**A target mean nearest-neighbour distance among crystals that contain indium**

There are 15 crystals that contain indium to choose from. We look for one with a mean nearest-neighbour distance of 2.46 Å, within 0.04 Å, calculating one candidate at a time with MACE-MPA-0 in MACE 0.3.16.

We know the mean atomic mass of all candidates beforehand. It is given in the table.

| candidate | mean atomic mass (u) |
|---|---|
| Al3InAg2 (Fmm2) | 68.6 |
| Al3In2As3P2 (Cm) | 59.7 |
| Ti4In2NO (P-3m1) | 56.4 |
| InNi2Sb (Heusler) | 88.5 |
| AlGa2InAs2N2 (Pc) | 57.4 |
| LiInO (C2/m) | 45.9 |
| LaInRh2Sn (I4mm) | 115.7 |
| AlGa2InP4 (Amm2) | 50.6 |
| Sc2InN3 (P4/mmm) | 41.1 |
| InCuO2 (R3m) | 52.6 |
| Al2In2PN3 (Pm) | 44.6 |
| Na5InGe2 (P2_1/m) | 46.9 |
| AlGaIn2SbAs3 (R3m) | 84.1 |
| Ga5InN6 (R3) | 45.6 |
| K3In3Bi2 (P-6m2) | 110.0 |

The choice is guided by a trend seen in earlier results for crystals that contain indium. In these, the mean nearest-neighbour distance is mostly larger where the mean atomic mass is higher. A first calculation for AlGa2InAs2N2 gives a mean nearest-neighbour distance of 2.11 Å. The next candidate, InNi2Sb, has a higher mean atomic mass of 88.5 u, since the last result was too low. It gives 2.77 Å. Through the two latest results we draw a straight line, which meets the target near a mean atomic mass of 73.9 u. We take Al3InAg2, with 68.6 u, and obtain 2.77 Å. Since the value is too high, the next candidate should have a lower mean atomic mass. For Al3In2As3P2 (59.7 u), the result is 2.44 Å. The tolerance is satisfied. The search ends with this crystal.